Which of these 12 crystals that contain scandium has a minimum direct gap of 2.804 eV, give or take 0.060 eV? We work through them one by one with rVV10 runs in Quantum ESPRESSO. Structures come from an earlier relaxation with PBEsol. The mean atomic mass of each candidate is already known:

| candidate | structure | mean atomic mass (u) |
|---|---|---|
| YSc3InN5 | R3m | 40.86 |
| YScAl2N4 | P-42m | 30.48 |
| ScAl2BN4 | P-42m | 20.72 |
| ScAl4InN6 | P3m1 | 29.31 |
| Y4ScInN6 | P-6m2 | 49.95 |
| Sc6AlInN8 | P-42m | 32.72 |
| Y2ScInN4 | R3m | 49.20 |
| ScGaN2 | R-3m | 35.67 |
| ScAl2InN4 | P-42m | 33.72 |
| ScIn3O6 | R3 | 48.54 |
| NaScO2 | I4_1/amd | 24.99 |
| KSc2CuO4 | C2/m | 32.07 |

The choice is guided by earlier results for crystals that contain scandium, where a higher mean atomic mass mostly came with a smaller minimum direct gap.

1. Run 1 is NaScO2, and the minimum direct gap comes out as 3.523 eV.
2. The last result is above the target, so the search moves to a higher mean atomic mass. ScAl2InN4, with 33.72 u, gives 2.594 eV.
3. From a straight line through the last two results, we'd want a mean atomic mass near 31.75 u. KSc2CuO4 comes nearest (32.07 u) and gives 2.837 eV.

So this crystal is the one the search was after. Done after three runs.